For Al2Ga3InN6 (Cm), the minimum direct gap should reach 2.831 eV, give or take 0.005 eV. The setting varied is the biaxial strain in the (001) plane, and each run uses HSE06@PBE in GPAW. Each crystal structure had first been relaxed with PBE, and these calculations build on that. Runs are available only at the following settings: -1.5, -0.75, 0, +0.75 and +1.5 %.

The search starts at +1.5 %, which gives 2.735 eV. Since the first value, taken at one end of the available settings, was too low, the remaining candidates all lie on a single side. Next comes 0 %, and it gives 2.802 eV.

A linear estimate based on the last two runs suggests −0.65 %. Since −0.75 % is the nearest setting available, that is where the next run goes. It gives 2.819 eV. A linear estimate from the last two runs points to about −1.28 %. The run is made at −1.5 %, the nearest available setting, and yields 2.832 eV. That falls within the tolerance, which completes the search in four runs.